The aim is to find the pressure that brings the lattice parameter a of C (diamond) to 3.5545 Å, with a tolerance of 0.0020 Å. Runs were done with LCBOP in LAMMPS 22 Jul 2025. Calculations can be carried out at 0, 4, 8 and 12 GPa only.

At 12 GPa, a value of 3.5349 Å is obtained. The value so far is too low. Since pressure usually shortens the lattice parameters, the next run uses 4 GPa, which gives 3.5547 Å. This falls within the tolerance, so the search is complete after two runs.